Selecting from crystals that contain chlorine by minimum direct gap

This search aims to identify, among 11 crystals that contain chlorine, one whose minimum direct gap equals 6.329 eV within 0.200 eV. The minimum direct gap of each candidate is computed individually with HSE06 in VASP. All calculations used structures that had previously been relaxed with PBEsol. For all candidates, the mean atomic mass is available beforehand, as listed below.

```
candidate           mean atomic mass (u)
LiAuCl2 (P4/mmm)                      69
CsMgCl3 (R-3m)                        53
Rb6BrCl5 (Cmmm)                       64
CsGeI2Cl (Pmmm)                       99
Na2TiCl6 (Fm-3m)                      34
Li3ClO (Pm-3m)                        14
CsCuICl (P4/mmm)                      90
K2ClF (P4/mmm)                        33
Cs2TiBr3Cl3 (R3m)                     73
K4ScTaCl12 (R-3m)                     45
Cs2TiBr2Cl4 (Imm2)                    68
```

Earlier results for crystals that contain chlorine show that those with a higher mean atomic mass mostly have a smaller minimum direct gap. This guides the choice of candidates. The first calculation concerns K4ScTaCl12. Its minimum direct gap comes out at 2.775 eV. Because the result lies below the target, the choice falls on a crystal with a lower mean atomic mass, namely Li3ClO (14 u). The calculated value is 6.460 eV. This satisfies the tolerance, so the crystal is the one sought. The search required two runs in total.